The question here is at which share of Ge replaced by Si the bulk modulus of GeO2 (rutile) reaches 290 GPa, within 3 GPa. We answer it with PBEsol calculations in Quantum ESPRESSO. Runs can be done at 0, 25, 50, 75 and 100 %, but not at any setting in between or beyond.

We start at 50 % and get 257 GPa.

The value is below the target, but one run alone cannot tell us which way to move. A second run at 75 % gives 275 GPa.

Drawing a straight line through the last two points puts the target near 96 %, so we run at 100 %, the closest setting available, and get 292 GPa.

That meets the target of 290 GPa. The search is complete after three runs.

The following table gathers the runs above, listed in the sequence in which they were performed.

| share replaced (%) | bulk modulus (GPa) |
|---|---|
| 50 | 257 |
| 75 | 275 |
| 100 | 292 |